## Matching a wanted band gap within crystals that contain calcium

Which of these 12 crystals that contain calcium has a band gap of 6.44 eV, within 0.30 eV? We calculate the band gap one candidate at a time with PBEsol in FLEUR MaX-R8.1. The crystal structures were relaxed beforehand with PBE, a different method from the one used here. We already have the mean atomic mass of each candidate, shown below.

```
candidate           mean atomic mass (u)
CaMgF4 (Pmmn)                         23
Ca3TiAs2C (P-6m2)                     47
CaHCl (P4/nmm)                        26
CaTi2PbO6 (P4/mmm)                    44
Ca4BiPO (I4mm)                        59
SrCaF4 (R-3m)                         34
CaZrS3 (R32)                          45
CaCuO2 (P4/mmm)                       34
CaPd2As2 (I4/mmm)                     81
BaCaGa8 (Cmmm)                        74
Ca3SnS (Pm-3m)                        54
CaMg2N2 (P-3m1)                       23
```

The choice follows a trend seen for crystals that contain calcium. Earlier results show that a higher mean atomic mass mostly comes with a smaller band gap. Starting with Ca3TiAs2C, we get 0.00 eV. That is too low, so the next pick has a lower mean atomic mass: CaMgF4, at 23 u. It gives 6.28 eV. So this crystal is the one we were looking for.